Finding the share of O replaced by S that gives ZnAg2SiO4 (Pc) a target lattice parameter a

We look for the share of O replaced by S at which ZnAg2SiO4 (Pc) has a lattice parameter a of 6.36 Å, within 0.03 Å, and run MACE-MPA-0+D3(BJ) calculations in MACE to find it. A run is possible at 0, 25, 62.5, 87.5 and 100 %, and at no setting in between or beyond.

The first run, at 100 %, gives 6.45 Å.

A value that is too high at the outermost setting leaves only one direction open. The search therefore tries 87.5 % next and obtains 6.37 Å.

This lies within the tolerance, so the search stops.